At what biaxial strain in the (100) plane does the in-plane stress of MgZn3O4 (I-42m) come to 1.5 GPa, within 0.2 GPa? This is settled by calculations with rigid-ion Morse in LAMMPS. Calculations are available only at -3, -1.5, +1.5 and +3 %.

A first calculation at -3 % gives -2.9 GPa. The result is too low, and because more stretching needs more tensile stress, the search moves to +1.5 %, where the value is 1.0 GPa. The step moved toward the target without reaching it. Going further, to +3 %, gives 1.6 GPa. The search thus ends after three runs, the target of 1.5 GPa being met within the tolerance.

The following table gives all runs in the order of their execution.

| strain (%) | in-plane stress (GPa) |
|---|---|
| -3 | -2.9 |
| 1.5 | 1.0 |
| 3 | 1.6 |